A minimum optical phonon frequency of 36 cm⁻¹, within 4 cm⁻¹, is sought among 9 crystals of space group R3m. Candidates are calculated one after another with PET-MAD-S 1.6 in UPET 0.3.1.

Earlier calculations provide the mean nearest-neighbour distance of all candidates. They are collected in the table below.

| candidate | mean nearest-neighbour distance (Å) |
|---|---|
| Si4Ge5C | 2.269 |
| Si2GeSn2 | 2.538 |
| AlGa4N5 | 1.929 |
| Al2In3Sb4P | 2.671 |
| CdSnTeSe | 2.930 |
| CdPbTeSe | 2.987 |
| Li4MgHg2Ge | 2.766 |
| ScAl2GaN4 | 2.082 |
| TiAlCN | 2.084 |

Among crystals of space group R3m, a larger mean nearest-neighbour distance mostly goes with a lower minimum optical phonon frequency, according to earlier results. The search made use of this.

The search begins with Si4Ge5C, which gives 61 cm⁻¹. The result is above the target. So the next candidate has a larger mean nearest-neighbour distance: Si2GeSn2, at 2.538 Å. It gives 37 cm⁻¹. This crystal is therefore the one sought.